We look for a crystal among 9 crystals that contain lead with a minimum direct gap of 1.245 eV, to within 0.100 eV. Each run covers one candidate, with HSEsol in VASP. The structures used here had been relaxed with LDA. The candidates and their known mean atomic masses are listed below.

```
candidate          structure  mean atomic mass (u)
RbNaPb2F6             P4/mmm                 63.68
Ba2HfPbO6             P4/mmm                 75.63
Pb4TeSe3                Imm2                149.16
RbNaPb2Br6            P4/mmm                100.23
RbNaPb2I6             P4/mmm                128.43
Pb2TeSe               P4/mmm                155.24
CsPbF3      cubic perovskite                 79.42
PbTe               rock salt                167.40
PbTiO3      cubic perovskite                 60.61
```

In earlier results for crystals that contain lead, the minimum direct gap is mostly smaller where the mean atomic mass is higher. This is used to pick candidates.

The first candidate is PbTiO3, with a minimum direct gap of 2.656 eV.

Too high. We move to a higher mean atomic mass and take RbNaPb2Br6 (100.23 u), which gives 1.728 eV.

Linear estimate from the last two results: mean atomic mass about 120.85 u. Nearest remaining: RbNaPb2I6, with 128.43 u, giving 1.431 eV.

The last two results, joined by a straight line, point to a mean atomic mass near 146.09 u. Among those left, Pb4TeSe3 at 149.16 u is closest, and it gives 1.293 eV.

With the target, 1.245 eV, met, this is the crystal sought. The search ends after four runs.